Electron affinity of films with (110) faces: locating a target value

Problem: which of 10 films with (110) faces has an electron affinity of 5.1 eV, within 0.1 eV? The electron affinity is calculated with HSE06@PBE in GPAW 26.7.0, one candidate at a time. The geometries come from an earlier relaxation with PBE. The following table lists the band gap of each candidate, known from earlier calculations.

| candidate | crystal structure | film | band gap (eV) |
|---|---|---|---|
| SnSeS(110) | Imma | 10.8 Å | 1.290 |
| AlN(110) | zinc blende | 6.2 Å | 3.707 |
| Mg2ZnCdO4(110) | P4mm | 8.9 Å | 2.458 |
| SnPb2S3(110) | I4/mmm | 6.0 Å | 1.990 |
| LiAgF2(110) | I-42d | 9.2 Å | 3.583 |
| GaN(110) | – | 8 Å, Ga at the surface | 2.552 |
| Na2S(110) | antifluorite | 7.0 Å | 2.907 |
| SiO2(110) | rutile | 15.0 Å | 5.815 |
| MgO(110) | zinc blende | 8.2 Å | 4.335 |
| Cs2PtI2Br4(110) | – | 8 Å, I at the surface | 1.806 |

Earlier results for films with (110) faces show that those with a larger band gap mostly have a smaller electron affinity. This guides the choice of the next candidate. The search begins with GaN(110), which gives 4.0 eV. The last result is too low, so the next candidate has a smaller band gap: Cs2PtI2Br4(110), with 1.806 eV. It gives 4.6 eV. Since the value is below the target, we move to a smaller band gap and take SnSeS(110), whose band gap is 1.290 eV. The result is 5.1 eV. This is the crystal that was looked for. The search took three runs.